## Step by step: choosing the biaxial strain in the (100) plane for a wanted volume per atom in TaInSe2S2 (Pm)

We searched for the biaxial strain in the (100) plane at which TaInSe2S2 (Pm) had a volume per atom of 23.63 Å³, allowing a deviation of 0.04 Å³. All runs used PBE+D3(BJ) in GPAW 26.7.0. We restricted ourselves to -0.5, 0, +0.5 and +1 %, because no calculations could be carried out at any other setting.

Our first run was at 0 %. It gave 23.31 Å³. We were too low at this stage. Since stretching a crystal usually gives it more volume, we moved to +1 %, on the side that should correct this. That run gave 23.72 Å³. Since the target fell between the values at 0 % and +1 %, the next run was at +0.5 %, in between. The result was 23.52 Å³. No available setting gave a value within the tolerance. The target of 23.63 Å³ was between the results for +0.5 % and +1 %, and since these two were neighbours, there was nothing left to test between them. We recorded +1 % as the closest, with 23.72 Å³, and noted that a straight line between the two results crossed the target at about +0.77 %.